Which of the crystals of space group F-43m that contain oxygen comes closest to the target density

Which of 16 crystals of space group F-43m that contain oxygen has a density of 2.0 g/cm³, within 0.2 g/cm³? To answer this, we calculated the density of the candidates one at a time, with PET-OMAD-S in UPET.

Below, each candidate appears with its mean atomic mass, which was available from the outset.

```
candidate   mean atomic mass (u)
Be4TeO7                       23
ZnSO4                         27
BaSrZrSnO6                    53
KNaNbSbO6                     37
KLaZrNbO6                     46
BaTiSnPbO6                    61
BaSrHfSnO6                    62
TiSiO4                        23
KLaHfNbO6                     55
SrTiNbSnO6                    44
TiGeO4                        31
BaCaZrSnO6                    48
BaSrZrTiO6                    46
KSrHfBiO6                     61
CsLiCrO4                      37
KCaNbWO6                      45
```

The selection was guided by the trend seen earlier for crystals of space group F-43m that contain oxygen, in which a higher mean atomic mass mostly comes with a higher density.

A first calculation, for BaTiSnPbO6, yielded a density of 7.7 g/cm³. Since the value lay above the target, the next candidate was TiSiO4, which has a lower mean atomic mass of 23 u, and its calculation returned 1.9 g/cm³. This is the crystal that was sought, so the search ended here after two runs.